At which pressure does the density of Na4Br3Cl (Pm-3m) reach 3.114 g/cm³, within 0.010 g/cm³? Calculations with PBEsol in VASP answer this. Calculations can be run at 0, 0.5, 1, 1.5 and 2 GPa only.

First run at 0 GPa: 3.055 g/cm³. The value so far is too low. Since pressure raises the density, the next run uses 1 GPa, which gives 3.179 g/cm³. By a straight line through the last two runs, the target lies near 0.48 GPa. At 0.5 GPa, the nearest available setting, the result is 3.120 g/cm³. This meets the target within the tolerance. The search ends after three runs.